Target: a density of states near the Fermi level of 0.12 states/eV per atom (within 0.02 states/eV per atom) among 10 crystals of space group Pm that contain selenium. Candidates are calculated one at a time with rVV10 using the unnamed code.

Earlier calculations give the volume per atom of each candidate, listed below.

| candidate | volume per atom (Å³) |
|---|---|
| HfTiSe6 | 23.1 |
| CdSnTeSe | 29.6 |
| MoSnSeS3 | 22.6 |
| HgSnTeSe | 29.4 |
| Hg3SnTe2Se2 | 28.3 |
| ZnSnTeSe | 30.1 |
| Cu2Ge2TeSe2S | 21.1 |
| ReMoSeS3 | 19.0 |
| NbMoSeS3 | 19.8 |
| Cd3SnTe2Se2 | 27.8 |

The candidates are crystals of space group Pm that contain selenium. Earlier results for crystals of space group Pm that contain selenium indicate that a larger volume per atom mostly comes with a lower density of states near the Fermi level, and this guides which candidate is tried.

HgSnTeSe comes first and gives 0.43 states/eV per atom. This is too high, so a crystal with a larger volume per atom is next: ZnSnTeSe, with 30.1 Å³. It gives 0.14 states/eV per atom. This crystal is the one sought, and the search ends after two runs.